Task: find the thickness of a film with (010) faces at which CuAgS (Cmcm) has a minimum direct gap of 1.328 eV (tolerance 0.040 eV). Method: PBE, in Quantum ESPRESSO. Given: calculations can be carried out at 3.4, 6.8, 10.3 and 13.7 Å and at no intermediate or further setting.

Starting at 3.4 Å: 1.447 eV. Since the first run already sat at an end of the range and came out too high, every remaining candidate lies on one side of it. Next: 10.3 Å. Result: 0.906 eV. Target bracketed by 3.4 Å and 10.3 Å. Next: 6.8 Å, giving 1.350 eV. This is within the tolerance, and the search ends.